### Reaching a target band gap in HfSiGe4N8 (R3m) by varying the biaxial strain in the (10-10) plane

Goal: a band gap of 2.23 eV for HfSiGe4N8 (R3m), within 0.02 eV, by choosing the biaxial strain in the (10-10) plane. Method: r2SCAN, run in GPAW. Only the settings -1.6, -0.8, 0, +0.8 and +1.6 % are open to us.

First run: at 0 %, the result is 2.38 eV. Too high so far. We cannot yet tell which way to move. The second run, at -1.6 %, yields 2.48 eV. The last two runs define a straight line. That line hits the target at roughly +2.40 %. The run at +1.6 %, the nearest setting, gives 2.08 eV. The results at 0 % and +1.6 % bracket the target. We try +0.8 %, which lies between them. The result is 2.24 eV. The result is close enough to 2.23 eV. The search is complete after four runs.